Sought: the thickness of a film with (0001) faces that gives Rb3Sb (P6_3/mmc) a mean nearest-neighbour distance of 3.679 Å ± 0.002 Å. Method: PBEsol. Program: Quantum ESPRESSO 7.5. Calculations are available only at 5.6, 11.1, 16.7 and 22.3 Å.

An initial calculation at 22.3 Å gives 3.667 Å.

Run 1 was placed at a boundary setting and returned a value below the target. All remaining candidates lie on one side of it. The next run, at 16.7 Å, returned 3.671 Å.

The last step went in the right direction but not far enough. The next run, at 5.6 Å, gives 3.708 Å.

The target is bracketed by the runs at 5.6 Å and 16.7 Å. A run at 11.1 Å, in between, yields 3.679 Å.

The deviation from the target 3.679 Å is within the tolerance, so the search stops here.